## Adjustment of biaxial strain in the (0001) plane toward a set maximum zone-centre phonon frequency without LO shift for CaZn2As2 (P-3m1)

The maximum zone-centre phonon frequency without LO shift of CaZn2As2 (P-3m1) was to be brought to 217.3 cm⁻¹, within 0.6 cm⁻¹, by choosing the biaxial strain in the (0001) plane. Each run used PBEsol in VASP. Runs were possible only at -3, -2, -1 and 0 %.

The search started at −2 %, which gave 219.4 cm⁻¹.

One run above the target left the direction open, so the next was made at 0 %. It gave 214.7 cm⁻¹.

A straight line through the two latest runs gave about −1.1 % for the target, so the next run was at −1 %, the closest available. It gave 217.0 cm⁻¹.

As this lay within the tolerance, the search stopped here, having used three runs.